For NaSn2As2 (R-3m), we want the biaxial strain in the (0001) plane at which its density equals 5.257 g/cm³ within 0.010 g/cm³. Runs with PBEsol in VASP 6.6.1 settle this. The settings available for the runs were -1.5, -0.75, 0, +0.75 and +1.5 %, and no others.

We start at 0 %, which gives 5.351 g/cm³.

The value so far is too high. Since stretching a crystal usually lowers its density, the next setting should lie on the side that corrects this, so we try +0.75 %, which gives 5.302 g/cm³.

A straight line through the last two runs reaches the target at about +1.44 %. The nearest available setting is +1.5 %, which gives 5.257 g/cm³.

With this result inside the tolerance, we can stop the search.

The table below lists all the runs described above, in the order in which they were made.

```
strain (%),density (g/cm³)
0,5.351
0.75,5.302
1.5,5.257
```